For AlInS3 (P6_3/mmc), the strain normal to the plane depends on biaxial strain in the (10-10) plane. The aim is a value of 1.207 %, within 0.200 %. The calculations are done with PBEsol in Quantum ESPRESSO 7.5. The settings at which a calculation may be performed are restricted to -2, -1, +1 and +2 %.

The first result is −2.107 %. It comes from the run at +2 %. So far the result was too low. It is known that a crystal that is stretched in a plane usually gets thinner across it. That pointed to −1 % as the next setting. The run gave 1.101 %. The value is close enough to the target. No further runs are needed.